This search targets a Fermi velocity of 4.800 ×10⁵ m/s (within 0.010 ×10⁵ m/s) for NbMoN2 (P-6m2) by varying the pressure. All runs use PBE in Quantum ESPRESSO. For this question I was limited to 0, 2.5, 5, 7.5 and 10 GPa.

The initial run at 0 GPa gives a value of 4.756 ×10⁵ m/s. I began at an extreme of the setting range and obtained a value below the target. That left settings on one side only, and I continued with 2.5 GPa, which yielded 4.807 ×10⁵ m/s. The result agrees with 4.800 ×10⁵ m/s within the tolerance, which concluded the search. In total I made two runs.